# Matching a target Grüneisen parameter within a set of crystals that contain carbon

The question here is which of 14 crystals that contain carbon has a Grüneisen parameter of 0.680, within 0.060, where the Grüneisen parameter is calculated with PET-OMAD-S in UPET one candidate at a time.

The table below collects the bulk modulus for every candidate, taken from earlier calculations.

\begin{tabular}{lrr}
\hline
candidate & structure & bulk modulus (GPa) \\
\hline
HfMoC2 & P-3m1 & 265 \\
ScB2C2 & P4/mbm & 189 \\
Sc3AlC & Pm-3m & 97 \\
Si3SnC4 & P-43m & 191 \\
ZrCO4 & I4\_1/amd & 215 \\
Mo3PC2 & R32 & 292 \\
NbC & WC type & 261 \\
Si4GeC3 & P-43m & 159 \\
ZrNbC2 & P4/mmm & 248 \\
CdNi3C & Pm-3m & 197 \\
TiSiC2 & P3m1 & 180 \\
K2PtC2 & P-3m1 & 43 \\
Si5C & P3m1 & 104 \\
WMoC2 & P-3m1 & 359 \\
\hline
\end{tabular}

To pick candidates, we rely on what earlier results for crystals that contain carbon show: those with a higher bulk modulus mostly also have a larger Grüneisen parameter.

Starting with NbC, the Grüneisen parameter is 1.748.

That is too high, so a crystal with a lower bulk modulus is next: Si5C, whose bulk modulus is 104 GPa. It gives 0.487.

Below target. A candidate with a higher bulk modulus is taken: Si4GeC3, bulk modulus = 159 GPa, giving 0.418.

For Si4GeC3 the result went away from the target despite its bulk modulus, a reminder that the rule of thumb is only rough. The search continues. Because the result is too low, we choose CdNi3C next, whose bulk modulus of 197 GPa is higher. Its value is 1.910.

Drawing a straight line through the two latest results suggests a bulk modulus of roughly 166 GPa. The closest remaining crystal is TiSiC2, at 180 GPa, which yields 0.552.

Because the result is too low, we choose Si3SnC4 next, whose bulk modulus of 191 GPa is higher. Its value is 0.680.

That matches the target of 0.680 closely enough, and this crystal is the one the search was after.